Searching films that contain zirconium for a given surface energy

This section searches 10 films that contain zirconium for a surface energy of 2.0 J/m², with a tolerance of 0.1 J/m². The calculations use r2SCAN+D3(BJ)-ATM in the unnamed code and proceed candidate by candidate. The following table gives the mean nearest-neighbour distance of the candidates. The values come from earlier calculations.

| candidate | crystal structure | film | mean nearest-neighbour distance (Å) |
|---|---|---|---|
| ZrZnAgC2(100) | I-4m2 | 6.1 Å | 2.023 |
| ZrPd7As2(100) | I4/mmm | 8.1 Å | 2.542 |
| ZrTiC2(110) | P4/mmm | 20.5 Å | 2.221 |
| Ba2ZrO4(100) | I4/mmm | 8.3 Å | 2.221 |
| ZrSO(101) | P4/nmm | 9.3 Å | 2.270 |
| BaZrO3(100) | I4/mcm | 11.9 Å | 2.158 |
| Zr2AuIrSn2(11-20) | R3m | 6.8 Å | 2.695 |
| Li2MgZrO4(100) | I-4m2 | 8.4 Å | 2.041 |
| ZrO2(110) | P2_1/c | 3.6 Å | 1.983 |
| Sr2ZrTiO6(100) | I4/m | 11.1 Å | 2.046 |

In earlier results for films that contain zirconium, the mean nearest-neighbour distance and the surface energy mostly rise together, so a larger mean nearest-neighbour distance points to a higher surface energy. This rule informs the choice.

For Sr2ZrTiO6(100), the first candidate, the calculation yields 1.4 J/m². The next candidate, ZrPd7As2(100), has a larger mean nearest-neighbour distance of 2.542 Å, since the last result was too low. It gives 1.6 J/m². Too low a result points to a crystal with a larger mean nearest-neighbour distance. The choice is Zr2AuIrSn2(11-20), with 2.695 Å. It yields 2.0 J/m². The tolerance is satisfied. The search ends with this crystal.